Our question: among 16 crystals of space group Cm, which one has a formation energy of -0.7002 eV/atom, to within 0.1000 eV/atom? Each candidate is calculated separately with r2SCAN+D3(BJ) in the unnamed plane-wave code.

From earlier calculations, we already know the volume per atom of each candidate. They are listed here.

| candidate | volume per atom (Å³) |
|---|---|
| TiVW2Te3S5 | 20.680 |
| Bi2Sb4Te9 | 33.508 |
| Sb4Te3Se2S | 29.454 |
| Nb2SeS3Br4 | 24.571 |
| AlGaO3 | 9.854 |
| AsPN2F4 | 14.133 |
| TiSn2TeSeS4 | 24.513 |
| Zr2Se3S | 24.888 |
| NaTi2HO5 | 11.144 |
| Ga2SbBr | 29.116 |
| In4AsP3 | 26.054 |
| NaHf2HO5 | 12.520 |
| GeSn2Se5S | 24.702 |
| NaZr2HO5 | 12.729 |
| NbWSe2S2 | 19.720 |
| NbSnSeS3 | 23.063 |

Earlier results tell us something helpful about crystals of space group Cm: those with a larger volume per atom mostly have a higher formation energy. We let this guide the search. Our first calculation is for NbWSe2S2, with a result of -0.9629 eV/atom. The result is below the target. Following the rule of thumb, we move to a larger volume per atom and choose TiVW2Te3S5 (20.680 Å³), which gives -0.7695 eV/atom. This crystal matches the target closely enough, and the search is complete.